This search looks for the biaxial strain in the (100) plane that gives SiSn (Pmma) a density of 4.68 g/cm³, within 0.01 g/cm³. All runs use PET-MAD-S 1.6 in UPET 0.3.1. The available settings are -3.6, -2.4, -1.2 and 0 %, and no others can be run.

Our first run is at 0 %, with a result of 4.51 g/cm³. The value so far is too low. Since stretching a crystal usually lowers its density, the next setting to try is -2.4 %, and it gives 4.65 g/cm³. The step helped but did not get us there, so we push on to -3.6 %, which gives 4.72 g/cm³. So the target of 4.68 g/cm³ is bracketed by two neighbouring settings, -3.6 % and -2.4 %, without either being close enough. The closest result is 4.65 g/cm³, for -2.4 %. A linear estimate between the two puts the crossing at about -2.9 %.